**The mean nearest-neighbour distance of Zr3GaMo3Sn (R3) as a function of pressure**

The aim here is to find the pressure at which the mean nearest-neighbour distance of Zr3GaMo3Sn (R3) reaches 2.5853 Å, within 0.0030 Å. The calculations use PBEsol in CP2K. Only the settings 0, 3, 6, 9 and 12 GPa were available for the calculations.

The search begins at 0 GPa, with a result of 2.6461 Å.

The value so far is too high. Since pressure usually brings the atoms closer together, the next setting should lie on the side that corrects this, so we try 3 GPa, which gives 2.6295 Å.

A straight line through the last two runs reaches the target at about 11.0 GPa. The nearest available setting is 12 GPa, which gives 2.5855 Å.

That is close enough to the target of 2.5853 Å, and the search stops after three runs.